Aim: among 9 films with (010) faces that contain arsenic, find one with a minimum direct gap of 0.53 eV, within 0.05 eV. Candidates are calculated one by one with PBEsol in GPAW.

The table lists the mean nearest-neighbour distance for each candidate, taken from earlier calculations.

| candidate | crystal structure | film | mean nearest-neighbour distance (Å) |
|---|---|---|---|
| Ga4SbAs3(010) | Cm | 4.1 Å | 2.44 |
| Al2In3As2P3(010) | Cm | 4.1 Å | 2.39 |
| Al4As3P(010) | Cm | 4.0 Å | 2.36 |
| Al3As2P(010) | Cc | 17.9 Å | 2.39 |
| Al2InSbAs2(010) | Imm2 | 8.5 Å | 2.53 |
| AlGa2Sb2As(010) | Imm2 | 8.5 Å | 2.55 |
| GaIn3Sb2As2(010) | Cm | 6.6 Å | 2.60 |
| Al4SbAs2P(010) | Cm | 4.1 Å | 2.39 |
| Al5InAs6(010) | Cm | 18.3 Å | 2.46 |

Earlier results suggest a rule for films with (010) faces that contain arsenic. Those with a larger mean nearest-neighbour distance mostly show a smaller minimum direct gap, and the next candidate is picked accordingly.

AlGa2Sb2As(010) is calculated first and gives 0.80 eV.

Since the value is too high, GaIn3Sb2As2(010) is chosen for its larger mean nearest-neighbour distance of 2.60 Å. Its result is 0.50 eV.

That result meets the target of 0.53 eV, and the search stops after two runs.